Finding a crystal among crystals that contain yttrium that has the wanted Young's modulus

We looked for a crystal with a Young's modulus of 225.15 GPa, give or take 5.00 GPa, among 9 crystals that contain yttrium. Candidates were calculated one by one with MACE-MPA-0+D3(BJ) in MACE 0.3.16.

From earlier calculations, the candidates have the following values of volume per atom:

\begin{tabular}{lrr}
\hline
candidate & structure & volume per atom (Å³) \\
\hline
YAlO3 & R-3 & 11.337 \\
YSc7In4N12 & I4mm & 12.007 \\
LuYO3 & R32 & 13.985 \\
YSc3B4O12 & R32 & 10.886 \\
YScCO & P6\_3mc & 15.269 \\
YAlGaN3 & P2\_1 & 12.733 \\
YScAl2O6 & R3 & 10.689 \\
Y2Se2O & Pnma & 21.440 \\
YSbO4 & P2/c & 12.832 \\
\hline
\end{tabular}

Since earlier results for crystals that contain yttrium show a larger volume per atom mostly going with a lower Young's modulus, the search follows that pattern when choosing candidates. First up is YAlGaN3. Its Young's modulus comes out at 177.73 GPa. That is too low, so next comes a crystal with a smaller volume per atom: YScAl2O6, at 10.689 Å³. It gives 225.84 GPa. So this is the crystal we were looking for.